Finding the pressure that gives ZnHgTeS (P3m1) a chosen lattice parameter a

The goal here is to find the pressure at which ZnHgTeS (P3m1) has a lattice parameter a of 4.0851 Å, within 0.0030 Å. We answer this with Stillinger-Weber, using LAMMPS 22 Jul 2025. Keep in mind that the settings are fixed in advance. Only 0, 1.5, 3, 4.5 and 6 GPa can be used.

The first run, at 0 GPa, gives 4.1073 Å. We know that pressure usually shortens the lattice parameters. With the current value too high, this points to 3 GPa as the next setting, which gives 4.0676 Å. Following a straight line through the last two points, the target should lie near 1.7 GPa. So the next run is at 1.5 GPa, the closest setting, and gives 4.0855 Å. Since this is close enough to 4.0851 Å, the search is complete.